We determine the shear strain between [001] and [110] at which the band gap of SnS2 (Fd-3m) reaches 0.976 eV to within 0.009 eV, using PBEsol calculations in VASP. No settings other than 0, +1.2, +2.4 and +3.6 % were included in the calculations.

The first calculation, at 0 %, gives 1.063 eV. With the extreme setting yielding an excessive value in the first run, the remaining candidates all lie on a single side. The subsequent calculation at +2.4 % returns 0.993 eV. The last step moved in the right direction but not far enough, so the next run is at +3.6 %, further along. It gives 0.947 eV. Neither of the neighbouring settings +2.4 % and +3.6 % reproduces 0.976 eV within the tolerance, although their results lie on either side of it. The closest value, 0.993 eV, is that of +2.4 %. A linear estimate between the two places the target at about +2.8 %.